Calculations at the HSE06+D3(BJ) level with the unnamed plane-wave code were used to find the pressure for which the density of H2C6S2I2O (P-1) equals 3.621 g/cm³ to within 0.030 g/cm³. No runs are possible at settings other than 0, 1.5, 3 and 4.5 GPa.

The search was started at 0 GPa, where 3.132 g/cm³ was found.
The value obtained so far was too low. Since pressure raises the density, the search moved to 1.5 GPa, which gave 3.434 g/cm³.
A straight line through the last two runs reaches the target at about 2.4 GPa. The nearest available setting, 3 GPa, gave 3.627 g/cm³.
Agreement within the tolerance was thereby reached after three runs, and the search was ended.